### Crystals of space group Cm: selection by volume per atom

Candidates: 11 crystals of space group Cm. Target volume per atom 12.76 Å³ ± 0.70 Å³. One calculation per candidate, AM05, SIESTA.

Listed below: candidates and mean atomic mass (known beforehand).

```json
[
  {"candidate": "In4As2PN", "mean atomic mass (u)": 81.76},
  {"candidate": "Cu2AgTeS3Cl", "mean atomic mass (u)": 61.77},
  {"candidate": "GaIn5Sb3As3", "mean atomic mass (u)": 102.82},
  {"candidate": "Zr2TaNbN4", "mean atomic mass (u)": 64.04},
  {"candidate": "MnHgS2", "mean atomic mass (u)": 79.91},
  {"candidate": "In5AsP4", "mean atomic mass (u)": 77.29},
  {"candidate": "Zn5CdO6", "mean atomic mass (u)": 44.61},
  {"candidate": "Al2AsP", "mean atomic mass (u)": 39.96},
  {"candidate": "Bi3P", "mean atomic mass (u)": 164.48},
  {"candidate": "MnZnS2", "mean atomic mass (u)": 46.11},
  {"candidate": "Ga2SbP", "mean atomic mass (u)": 73.05}
]
```

Earlier results for crystals of space group Cm show that a higher mean atomic mass mostly goes with a larger volume per atom. This guides the choice of candidates here.

1. First candidate: Cu2AgTeS3Cl. Volume per atom: 21.25 Å³.
2. Above target. The next candidate, Zn5CdO6, has a lower mean atomic mass of 44.61 u and returns 12.50 Å³.

This is the crystal sought. Search closed.